**Search for the biaxial strain in the (100) plane at which TiSi2GeO8 (Immm) reaches a given mean nearest-neighbour distance**

For TiSi2GeO8 (Immm), the biaxial strain in the (100) plane is varied until the mean nearest-neighbour distance comes to 1.816 Å within 0.001 Å. Runs use Quantum ESPRESSO 7.5 with PBEsol. Only the settings -2, -1, 0, +1 and +2 % are available for runs.

Starting at +1 %, the result is 1.822 Å. With the value too high, the search moves toward -1 % because stretching a crystal usually moves its atoms apart. That run gives 1.807 Å. Drawing a straight line through the last two runs puts the target at about +0.2 %. The run at 0 %, nearest to it, gives 1.816 Å. This meets the target 1.816 Å within the tolerance. The search ends here, after three runs.